I want to know at which biaxial strain in the (001) plane the volume per atom of CeGd2O3 (I-4m2) reaches 20.550 Å³, within 0.030 Å³. I answer this with PBE calculations in VASP. The available runs cover 0, +1, +2 and +3 % and nothing in between.

My first calculation is at 0 %. It gives 19.895 Å³.

With the value too low, I used what is known from physics: stretching a crystal usually gives it more volume. That pointed me to +1 %, and the run gave 20.183 Å³.

A linear estimate gives about +2.3 %. The nearest available setting is +2 %, and there the value is 20.280 Å³.

Since the last step fell short, I continue to +3 % and get 20.539 Å³.

That is close enough, so no further runs were needed.

Each run discussed in this entry appears in the following table, in the order it was made.

```
strain (%)  volume per atom (Å³)
0                         19.895
1                         20.183
2                         20.280
3                         20.539
```